### Finding the biaxial strain in the (001) plane at which Ti2Si3Ge (P2/c) has the desired volume per atom

Calculations with r2SCAN, run in VASP, are used to find the biaxial strain in the (001) plane that gives Ti2Si3Ge (P2/c) a volume per atom of 14.692 Å³ within 0.040 Å³. The runs are restricted to the settings 0, +1, +2 and +3 %. Intermediate values cannot be computed.

The search begins at 0 %, with a result of 14.440 Å³. As stretching a crystal usually gives it more volume, and the present result is too low, the setting +1 % lies on the appropriate side. Its run gives 14.683 Å³. The target is reached at +1 %, where the value is 14.683 Å³.